# The pressure that gives ZnTe (zinc blende) a chosen minimum direct gap

This entry finds the pressure at which the minimum direct gap of ZnTe (zinc blende) reaches 2.147 eV, within 0.010 eV. Calculations with GLLB-SC in GPAW supply each value. The crystal structures come from an earlier relaxation with a different method, PBEsol. Runs are possible at 0, 0.5, 1, 1.5 and 2 GPa only.

The initial setting is 0 GPa, and the result is 2.095 eV. The first result, from a setting at the end of the range, lies below the target. The remaining settings all lie on one side, and the search picks 1 GPa from them. This run returns 2.212 eV. A linear estimate from the last two runs puts the target near 0.44 GPa. The run at 0.5 GPa, the closest setting available, gives 2.153 eV. This lies within the tolerance, so the search stops here.